The question is at which biaxial strain in the (001) plane the density of SrCaHf2O6 (I-42m) reaches 7.68 g/cm³, within 0.02 g/cm³. Calculations with PET-MAD-S 1.6 in UPET 0.3.1 answer it. The permitted settings are -3.6, -2.4, -1.2 and 0 %. Runs at other settings are not possible.

A first calculation at 0 % yields 7.28 g/cm³.

The result up to now is too low. The relevant fact is that stretching a crystal usually lowers its density. This points toward −1.2 %. At −1.2 % the value is 7.41 g/cm³.

By a linear estimate, the target lies near −3.7 %. The next run uses −3.6 %, which is nearest. It gives 7.67 g/cm³.

With 7.67 g/cm³, the run at −3.6 % lies within the tolerance. The search is complete after three runs.